# The biaxial strain in the (0001) plane at which AlInAsP (P3m1) reaches the wanted band gap

We looked for the biaxial strain in the (0001) plane that brings the band gap of AlInAsP (P3m1) to 1.87 eV, with a tolerance of 0.01 eV, using HSE06@PBE in GPAW. All crystal structures come from an earlier relaxation with PBEsol. Our choice was restricted to the settings we could actually run, which were -1.2, 0, +1.2 and +2.4 %.

The first run, at -1.2 %, gives 2.00 eV. The value from the first run, at the extreme setting, was too high. With only one direction left to go, we moved on to 0 %. This run gave 1.96 eV. From a straight line through the last two runs we expect the target at about +2.7 %. The nearest setting is +2.4 %, giving 1.74 eV. The linear estimate from the last two runs is about +1.0 %. We used +1.2 %, the nearest available setting, which gives 1.87 eV. That is within the tolerance, so the search stops here.